### Adjusting the strain normal to the plane of MnFeNi2 (Pmmm) by varying the biaxial strain in the (001) plane

In this example we ask at which biaxial strain in the (001) plane the strain normal to the plane of MnFeNi2 (Pmmm) reaches 0.67 %, within 0.10 %. We answer the question with calculations using PBEsol in GPAW. In the present case, a calculation can be run at -2, -1, +1 and +2 % only.

We begin at -2 % and obtain 1.36 %. Our result is too high, and we use what is known to decide the next step. As a crystal that is stretched in a plane usually gets thinner across it, the appropriate setting is +1 %. With it we obtain -0.56 %. Assuming a straight line through the two most recent points, we expect the target at about -0.9 %. The run at -1 %, the nearest available setting, gives 0.63 %. With this result the target is met within the tolerance. In total the search required three runs.